This search looks for the number of layers that gives BN (R3m) a minimum direct gap of 5.3 eV, within 0.1 eV. All runs use rSCAN in GPAW 26.7.0. We relaxed the structures with rev-vdW-DF2 first and then ran the calculations on them. The available settings are 1, 2, 3 and 5 layers, and no others can be run.

The first result, at 2 layers, is 5.1 eV.

The value is too low, but one run does not show the direction. We try 3 layers next and get 5.0 eV.

The last step went the wrong way, so the next run is on the other side, at 1 layer. It gives 5.3 eV.

The target of 5.3 eV is met within the tolerance, and the search ends here.